Selecting from crystals that contain aluminium by formation energy

This search covers 15 crystals that contain aluminium and targets a formation energy of -0.6358 eV/atom within 0.1000 eV/atom. The formation energy is calculated for each candidate in turn, with r2SCAN+rVV10 in the unnamed code. From earlier calculations, the candidates have the following values of volume per atom.

| candidate | structure | volume per atom (Å³) |
|---|---|---|
| AlNiCu2 | P4/mmm | 11.515 |
| AlGa3In2N6 | P3m1 | 12.483 |
| Al5CoPd3 | Imm2 | 13.901 |
| Al8NiAg7 | Pm-3m | 15.454 |
| Al3Co2 | P-3m1 | 13.280 |
| Al2In4PN5 | P3m1 | 15.069 |
| Al2CoIr | Heusler | 12.392 |
| YSc2AlO6 | R3 | 11.419 |
| Al2PN | P-3m1 | 11.607 |
| AlGa4In3Sb8 | Pm | 30.765 |
| BaHfAl2O6 | R32 | 10.717 |
| Mg2AlAgS4 | I-42m | 21.744 |
| Al6AsN5 | R32 | 14.274 |
| TaNbAl2Pb4O12 | I4/mmm | 12.128 |
| AlGaIn2O6 | R3 | 10.498 |

We are guided by a trend from earlier results for crystals that contain aluminium: a larger volume per atom mostly comes with a higher formation energy. Al8NiAg7 comes first, and its formation energy is 0.0027 eV/atom. The value is above the target. The next candidate should have a smaller volume per atom. AlGa3In2N6 has 12.483 Å³, and it gives -0.5991 eV/atom. This crystal is the one we were looking for, and the search ends here after two runs.